### Screening crystals of space group R-3m for a specified mean nearest-neighbour distance

Which of 12 crystals of space group R-3m has a mean nearest-neighbour distance of 1.9233 Å, to within 0.0200 Å? To answer this, the mean nearest-neighbour distance is calculated with revPBE in VASP for one candidate at a time.

Each candidate is listed below with its mean atomic mass, which does not need to be calculated.

```json
[
  {"candidate": "TiSnC2", "mean atomic mass (u)": 47.65},
  {"candidate": "Si3Pb3N8", "mean atomic mass (u)": 58.42},
  {"candidate": "SiGe", "mean atomic mass (u)": 50.36},
  {"candidate": "V2SiC", "mean atomic mass (u)": 35.49},
  {"candidate": "SiSn", "mean atomic mass (u)": 73.40},
  {"candidate": "ZrSi3Ge2N8", "mean atomic mass (u)": 30.91},
  {"candidate": "Nb2SiC", "mean atomic mass (u)": 56.48},
  {"candidate": "Ta2SiC", "mean atomic mass (u)": 100.50},
  {"candidate": "Zr2Si3GeN8", "mean atomic mass (u)": 32.24},
  {"candidate": "Zr2SiC", "mean atomic mass (u)": 55.64},
  {"candidate": "W2SiC", "mean atomic mass (u)": 101.94},
  {"candidate": "Zr3Si3N8", "mean atomic mass (u)": 33.57}
]
```

For crystals of space group R-3m, earlier results suggest that a higher mean atomic mass usually accompanies a larger mean nearest-neighbour distance, and the candidates are chosen with this in mind.

1. The first calculation, for W2SiC, gives a mean nearest-neighbour distance of 2.2811 Å.
2. To lower the result, the search moves to a lower mean atomic mass, selecting Nb2SiC (56.48 u). The value obtained is 2.3474 Å.
3. The outcome for Nb2SiC runs against the guiding tendency and takes the value further from the target. The mean atomic mass is therefore an imperfect guide, and the search goes on. Being too high, this value points to a crystal with a lower mean atomic mass. ZrSi3Ge2N8, with 30.91 u, is calculated next and gives 1.9225 Å.

The result matches the target of 1.9233 Å, so this crystal is the one sought.